Which of these 11 crystals of space group R3m has a shear modulus of 19.56 GPa, within 2.00 GPa? The shear modulus is calculated with PET-OMAD-S in UPET 0.3.1, one candidate at a time. From earlier calculations, the candidates have the following values of mean nearest-neighbour distance:

```
candidate   mean nearest-neighbour distance (Å)
Ga2In2Sb3P                                 2.59
Cd8TeSe4S3                                 2.58
HfSiC2                                     1.97
CuSiAsS                                    2.21
InB3Sb4                                    2.35
MgSnN2                                     2.05
HfTi3WC5                                   2.17
HfTaC2                                     2.07
Si3Ge                                      2.36
Nb3CN                                      2.17
Cs4SnTe3S                                  3.07
```

Since earlier results for crystals of space group R3m show a larger mean nearest-neighbour distance mostly going with a lower shear modulus, the search follows that pattern when choosing candidates.

1. A first calculation for HfTaC2 gives a shear modulus of 60.26 GPa.
2. That is too high, so next comes a crystal with a larger mean nearest-neighbour distance: Si3Ge, at 2.36 Å. It gives 48.00 GPa.
3. Going by a linear estimate through the last two results, the target needs a mean nearest-neighbour distance of about 3.03 Å. Next is Cs4SnTe3S, closest at 3.07 Å, which gives 5.21 GPa.
4. Too low. We move to a smaller mean nearest-neighbour distance and try Ga2In2Sb3P (2.59 Å), which gives 20.97 GPa.

That fits, so the search stops with this crystal.